This section finds, by PBEsol calculations in the unnamed code, the share of Ru replaced by Cd at which the lattice parameter c of RuO2 (rutile) comes within 0.0020 Å of 3.0989 Å. Calculations are available only at 0, 6.25, 12.5 and 25 %.

The search begins at 25 % with a result of 3.1391 Å. Run 1 was placed at a boundary setting and returned a value above the target. All remaining candidates lie on one side of it. The next run, at 12.5 %, returned 3.0991 Å. The deviation from the target 3.0989 Å is within the tolerance, so the search stops here.